### Identification of a crystal with a prescribed effective hole mass among crystals of 5 elements

An effective hole mass of 0.994 mₑ, within 0.040 mₑ, is sought among 9 crystals of 5 elements. For this purpose, the candidates are calculated individually with SIESTA at the vdW-DF-C09 level. The candidates are listed below together with their band gap, taken from earlier calculations.

| candidate | band gap (eV) |
|---|---|
| Al4Cu2AsPSe4 (C222) | 0.9 |
| SrCaZnWO6 (Pc) | 3.1 |
| SrZrSnPbO6 (P4/mmm) | 1.6 |
| SrCaTiSnO6 (Pmmm) | 2.9 |
| SrHfSnPbO6 (P4/mmm) | 1.6 |
| ZrHf2TeSeS4 (Cm) | 0.3 |
| LaYScAlO6 (R3) | 4.5 |
| ZnAg2GeTe2Se2 (P1) | 0.4 |
| Li2ZnGeTe2Se2 (P1) | 1.2 |

For crystals of 5 elements, a larger band gap has been found in earlier results to go mostly with a larger effective hole mass, and the selection was guided accordingly.

The search is started with Li2ZnGeTe2Se2, which gives 0.342 mₑ. As the value falls short of the target, a candidate with a larger band gap is chosen, namely SrCaZnWO6 (3.1 eV), which yields 0.925 mₑ. This result is too low, so a crystal with a larger band gap is taken next: LaYScAlO6, with a band gap of 4.5 eV. It gives 0.996 mₑ. As this value lies within the tolerance of the target, the search among the crystals was concluded with this candidate.